# Selecting one of the films with (110) faces by its band gap

To find which of 10 films with (110) faces has a band gap of 3.53 eV within 0.09 eV, I calculated the candidates one by one with r2SCAN+D3(BJ) in the unnamed plane-wave code.

The table below gives the mean nearest-neighbour distance of every candidate, taken from earlier calculations.

```
candidate      crystal structure                     film  mean nearest-neighbour distance (Å)
GaN(110)                       –  10 Å, Ga at the surface                               1.9008
InAu3Sb2(110)             I4/mmm                    8.4 Å                               2.7586
LiZnP(110)          half-Heusler                   18.3 Å                               2.4251
TaC(110)               rock salt                   14.1 Å                               2.1744
LaSO(110)                   Cmce                   10.7 Å                               2.2172
ZnO(110)                P4_2/mnm                    9.8 Å                               1.8943
ZnCN2(110)                 I-42d                   12.4 Å                               1.3963
Li2VO2F(110)                C2/m                    7.9 Å                               1.9043
GaAlP2(110)                I-42d                    9.6 Å                               2.3330
HfCd(110)                 P4/nmm                    8.6 Å                               2.9825
```

For films with (110) faces, earlier calculations show that the band gap mostly falls as the mean nearest-neighbour distance rises: a larger mean nearest-neighbour distance usually comes with a smaller band gap. This guided my choice.

The band gap of HfCd(110), the first candidate, is 0.00 eV. To raise the result, I turned to ZnO(110), which has a smaller mean nearest-neighbour distance of 1.8943 Å. Its result is 1.54 eV. Because this is too low, I picked ZnCN2(110) next, with a smaller mean nearest-neighbour distance (1.3963 Å). The calculation yields 3.49 eV. That is within the tolerance of the target, and I stopped the search at this crystal.